The aim is to identify which of 10 crystals that contain copper has a mean nearest-neighbour distance of 2.1085 Å, within 0.0200 Å. The mean nearest-neighbour distance is calculated for one candidate at a time with PBE in VASP. For guidance, the mean atomic mass of every candidate, known in advance, is tabulated below.

<table>
<tr><th>candidate</th><th>mean atomic mass (u)</th></tr>
<tr><td>Cu3Ag3Sn2 (R-3m)</td><td>94</td></tr>
<tr><td>Cu2PF (P-4m2)</td><td>44</td></tr>
<tr><td>Cu3AsS4 (Pmn2_1)</td><td>49</td></tr>
<tr><td>InCuSn (I4/mmm)</td><td>99</td></tr>
<tr><td>CeCuGeH (P-3m1)</td><td>69</td></tr>
<tr><td>CuSnF6 (R-3)</td><td>37</td></tr>
<tr><td>Cu2HgSnSe4 (I-42m)</td><td>95</td></tr>
<tr><td>SrYCuAgO5 (P4mm)</td><td>48</td></tr>
<tr><td>CaYCuAgO5 (P4mm)</td><td>42</td></tr>
<tr><td>CuAuPtRu (Pmm2)</td><td>139</td></tr>
</table>

In earlier results for crystals that contain copper, the mean atomic mass and the mean nearest-neighbour distance mostly rise together: a higher mean atomic mass goes with a larger mean nearest-neighbour distance. This trend is used in selecting the next candidate.

InCuSn was calculated first and yielded 2.8485 Å. Since the value was above the target, CaYCuAgO5 was tried next, with a lower mean atomic mass of 42 u. The result was 2.1159 Å. A suitable crystal has been found in CaYCuAgO5, with 2.1159 Å, after two runs in total.